The target is an electronic permittivity of 10.0, within 0.2, among 11 crystals that contain tellurium. We evaluate the candidates singly with r2SCAN in the unnamed code. The following table collects the band gap of the candidates, taken from earlier calculations.

\begin{tabular}{lrr}
\hline
candidate & structure & band gap (eV) \\
\hline
Sr2TeS & P4/mmm & 2.376 \\
CaTe & rock salt & 1.960 \\
KBiTe2 & R-3m & 1.411 \\
Mg2AlAgTe4 & I-42m & 2.307 \\
LiAlTe2 & I-42d & 2.783 \\
MgZn3Te2Se2 & C2 & 1.986 \\
Zn2TeSe & I-42d & 1.734 \\
Li2YSbTe3Se & Pm & 1.133 \\
MgCdTeS & Cm & 1.721 \\
AlGaTeS2 & Cc & 2.410 \\
MgGa2Te4 & I-4 & 1.847 \\
\hline
\end{tabular}

Earlier results for crystals that contain tellurium show that those with a larger band gap mostly have a lower electronic permittivity. This guides the choice of candidates. The first candidate is Sr2TeS, and its electronic permittivity comes out as 4.8. Since the value lies below the target, we choose a smaller band gap and calculate Li2YSbTe3Se (1.133 eV), which gives 10.1. It is the crystal the search is after, so no further candidate is checked.